This search asks which of 13 crystals of 5 elements reaches an effective electron mass of 0.228 mₑ, within 0.030 mₑ. We use PBE in CP2K and calculate one candidate at a time. Before these calculations, the structures had been relaxed with another method, PBEsol.

The following table gives, for each candidate, the band gap found in earlier calculations.

```json
[
  {"candidate": "Li4Hf2SiGeO10", "structure": "P-4m2", "band gap (eV)": 4.915},
  {"candidate": "K3TaNbSbO9", "structure": "Amm2", "band gap (eV)": 2.152},
  {"candidate": "ZnCdGeSnO6", "structure": "R3", "band gap (eV)": 1.479},
  {"candidate": "BaCdWMoO8", "structure": "I-4", "band gap (eV)": 2.713},
  {"candidate": "CdPbTeSO6", "structure": "Pm", "band gap (eV)": 2.218},
  {"candidate": "YSc2Ga4InN8", "structure": "I-4m2", "band gap (eV)": 1.516},
  {"candidate": "BaSrZrSnO6", "structure": "P4/mmm", "band gap (eV)": 1.862},
  {"candidate": "Y3ScGa4In4N12", "structure": "P3m1", "band gap (eV)": 1.271},
  {"candidate": "Al5In3Sb2As2P4", "structure": "Cm", "band gap (eV)": 0.583},
  {"candidate": "Ba2SrCaTi4O12", "structure": "I4/mmm", "band gap (eV)": 1.844},
  {"candidate": "K2Li8NbSbO10", "structure": "P1", "band gap (eV)": 3.656},
  {"candidate": "RbLiTaNbO6", "structure": "R3m", "band gap (eV)": 2.398},
  {"candidate": "MgZnCd4Te4Se2", "structure": "P3m1", "band gap (eV)": 0.564}
]
```

Earlier results for crystals of 5 elements show that those with a larger band gap mostly have a larger effective electron mass. We used this to guide our choice of candidates. We start with Al5In3Sb2As2P4. Its effective electron mass is 0.118 mₑ. Since we are below the target, we look for a larger band gap. For Y3ScGa4In4N12 it is 1.271 eV, and the result is 0.174 mₑ. The last two results define a straight line, which meets the target at a band gap of about 1.934 eV. Of the remaining candidates, BaSrZrSnO6 with 1.862 eV is nearest to this, and it gives 0.329 mₑ. Drawing a straight line through the last two results, we expect the target near a band gap of 1.477 eV. The closest remaining candidate is ZnCdGeSnO6 (1.479 eV), which yields 0.185 mₑ. If the result changes linearly with the band gap through the last two points, the target lies at about 1.593 eV. We therefore take YSc2Ga4InN8, whose band gap of 1.516 eV is the closest left, and get 0.238 mₑ. So this is the crystal that was sought, and the search ends at this point.